A target effective hole mass in crystals that contain zirconium

Which of these 13 crystals that contain zirconium has an effective hole mass of 2.772 mₑ, within 0.080 mₑ? We'll check them one by one, using r2SCAN in VASP. Earlier calculations gave the band gap for every candidate. The table lists them.

```
candidate	structure	band gap (eV)
Sc2ZrS2N2	P-6m2	0.93
ZrHf2SiO8	I-4m2	4.72
ZrHfPb2O6	I4mm	2.65
Zr2SiGeO8	Pmmm	1.94
Zr3SnPb2O9	P4/mmm	2.54
ZrHf2GeO8	R3m	2.80
ZrHf2GeO8	C2/m	2.95
Zr2TiPb3O9	Pm	3.00
ZrGeTe4	Cmc2_1	0.59
SrCaZr2O6	I-42m	4.32
Zr3HfS8	P1	1.04
ZrSiC2	Pm	0.50
Zr2HfSiO8	Pm	3.35
```

Earlier results for crystals that contain zirconium show a pattern. Those with a larger band gap mostly have a larger effective hole mass. We use that to pick the next candidate.

1. The first run is ZrGeTe4, and it gives 0.390 mₑ.
2. Below target. Next is SrCaZr2O6, whose band gap is larger, at 4.32 eV. We get 1.067 mₑ.
3. That's below the target. We go for a larger band gap: ZrHf2SiO8, with 4.72 eV. Result: 2.742 mₑ.

That is close enough to 2.772 mₑ. We are done after three runs.